Using PBE in VASP, we look for the strain along [001] under uniaxial stress at which the maximum zone-centre phonon frequency without LO shift of CoNiSi4 (P4/mmm) comes to 431.5 cm⁻¹, with a tolerance of 2.0 cm⁻¹. For this question, the available settings are -2, -1, 0, +1 and +2 %, and we cannot compute any values in between.

We begin with a run at 0 %, which gives 409.9 cm⁻¹. The result falls short of the target. To find the direction, we need a second run, and at +1 % it gives 399.5 cm⁻¹.

A straight line through the last two runs reaches the target at about −2.1 %. The nearest available setting is −2 %, which gives 431.8 cm⁻¹. This lies within the tolerance of the target, so the search ends after three runs.